A volume per atom of 11.721 Å³, within 0.020 Å³, was sought for MnFeNi9Pt (Amm2) by varying the biaxial strain in the (001) plane. All runs were performed with SevenNet-0 in SevenNet. The settings available for the runs are limited to -1.2, 0, +1.2 and +2.4 %.

Initially, a value of 11.564 Å³ was obtained at +1.2 %. Because stretching a crystal usually gives it more volume, a value that is too low indicates on which side the next setting should lie. Accordingly, +2.4 % was tried, with a result of 11.725 Å³. This lies within the tolerance, and the search was ended after two runs.